A crystal with a bulk modulus of 162 GPa, within a tolerance of 3 GPa, is sought among 10 crystals of space group C222. Calculations are performed one crystal at a time, with SevenNet-l3i5 in SevenNet.

For each candidate, the mean nearest-neighbour distance has been obtained in earlier calculations. These values are listed here.

| candidate | mean nearest-neighbour distance (Å) |
|---|---|
| Zr2CoNi3Si4 | 2.38 |
| ZrHf3Si8 | 2.67 |
| ZrHfNb2O8 | 2.06 |
| HfTi3Si8 | 2.57 |
| Hf2CoNi3Si4 | 2.38 |
| HfTa2Ge6 | 2.68 |
| Ti2NbVGe8 | 2.62 |
| Al5InSb2As4 | 2.56 |
| Ti3NbSi8 | 2.55 |
| Ti3NbO8 | 1.97 |

Among crystals of space group C222, a larger mean nearest-neighbour distance has mostly been found together with a lower bulk modulus in earlier results, and the search is guided accordingly.

ZrHf3Si8 was calculated first and yielded 115 GPa.

As the last result is too low, Hf2CoNi3Si4, with a smaller mean nearest-neighbour distance (2.38 Å), was calculated next and gave 199 GPa.

A linear estimate from the last two points places the target near a mean nearest-neighbour distance of 2.51 Å. The closest remaining candidate is Ti3NbSi8, at 2.55 Å, which yielded 162 GPa.

This crystal reproduces 162 GPa within the tolerance and is therefore the one that was looked for.